Among 13 films with (110) faces, we look for one whose maximum atomic spin moment comes to 3.798 μB, with a tolerance of 0.100 μB. We compute the maximum atomic spin moment candidate by candidate, using PBEsol in GPAW. For the geometry, we rely on a prior relaxation with PBE.

Each candidate's density of states near the Fermi level is known from earlier calculations. The values are as follows.

| candidate | crystal structure | film | DOS within 0.2 eV of the Fermi level (states/eV per atom) |
|---|---|---|---|
| Hf2Fe3Co5(110) | – | 10 Å, Hf at the surface | 0.643 |
| AlCo2Pt(110) | – | 8 Å, Pt at the surface | 1.297 |
| ZnFeNi2(110) | – | 8 Å, Fe at the surface | 0.712 |
| MnO(110) | – | 9 Å, Mn at the surface | 0.582 |
| Mn2NiAu(110) | P4/mmm | 8.3 Å | 0.532 |
| AlCoCu(110) | half-Heusler | 9.8 Å | 1.025 |
| FeRh(110) | CsCl type | 10.6 Å | 0.867 |
| FeCoB(110) | Fmmm | 5.4 Å | 0.901 |
| HfCoSi(110) | – | 8 Å, Co at the surface | 0.768 |
| NiPt(110) | – | 12 Å, Pt at the surface | 1.564 |
| Mn2CdO3(110) | – | 9 Å, Cd at the surface | 0.559 |
| CoCu2(110) | fluorite | 5.9 Å | 1.545 |
| MnFe2Co(110) | P4mm | 4.0 Å | 1.079 |

Among films with (110) faces, a higher density of states near the Fermi level mostly goes with a smaller maximum atomic spin moment, according to earlier results. This guides which candidate I pick next.

1. We start with FeRh(110), whose maximum atomic spin moment comes out at 3.180 μB.
2. Since the last value is too low, the next candidate is ZnFeNi2(110), with a lower density of states near the Fermi level of 0.712 states/eV per atom. We obtain 3.010 μB.
3. Instead of approaching the target, the result for ZnFeNi2(110) moves away from it. So the density of states near the Fermi level is only part of the picture, and we carry on. Since the last value is too low, the next candidate is Mn2NiAu(110), with a lower density of states near the Fermi level of 0.532 states/eV per atom. We obtain 3.824 μB.

This matches 3.798 μB within the tolerance, so the search ends here after three runs.